Finding the biaxial strain in the (001) plane that gives Ni2SiGe (P2_1/m) a wanted density

At which biaxial strain in the (001) plane does the density of Ni2SiGe (P2_1/m) reach 7.15 g/cm³, within 0.01 g/cm³? We answer this with PBEsol calculations in Quantum ESPRESSO 7.5. Keep in mind that runs can be done at -2, -1, 0, +1 and +2 % and nowhere in between.

We start at 0 % and get 7.27 g/cm³.

So far the result is too high. We know that stretching a crystal usually lowers its density, so we move to +2 % and get 7.15 g/cm³.

The result is within the tolerance, so no more runs are needed. The search took two runs.